We are looking for a crystal among 11 crystals that contain sodium whose band gap is 0.55 eV to within 0.10 eV. The band gap is calculated for one candidate after another, using PBE+D3(BJ) in GPAW. The structures themselves come from an earlier relaxation with PBEsol, not from the method used for the properties.

We do not need to calculate the mean atomic mass, because it is already known for all candidates, and the table lists it.

| candidate | mean atomic mass (u) |
|---|---|
| NaLi7F8 (Fm-3m) | 13.97 |
| NaHgP (P6_3mc) | 84.85 |
| Na2ZnSnO4 (P1) | 36.76 |
| Na2CdSnS4 (I-42m) | 50.67 |
| NaCdP (P6_3mc) | 55.46 |
| NaNO3 (R-3c) | 17.00 |
| NaCu3O2 (R-3m) | 40.94 |
| NaSnP (P6_3mc) | 57.56 |
| Na2SnPbI6 (P4/mmm) | 113.33 |
| NaAg4Sb2 (R-3m) | 99.71 |
| Na6AsPSe4S4 (P1) | 43.00 |

Earlier results for crystals that contain sodium show that those with a higher mean atomic mass mostly have a smaller band gap. We used this to guide our choice of candidates. The first candidate is Na2CdSnS4, and its band gap comes out as 1.96 eV. We need to bring the value down, so the next crystal should have a higher mean atomic mass. We pick NaSnP (57.56 u) and get 0.63 eV. This crystal fulfils the target of 0.55 eV. It is the one we were looking for, found after two runs.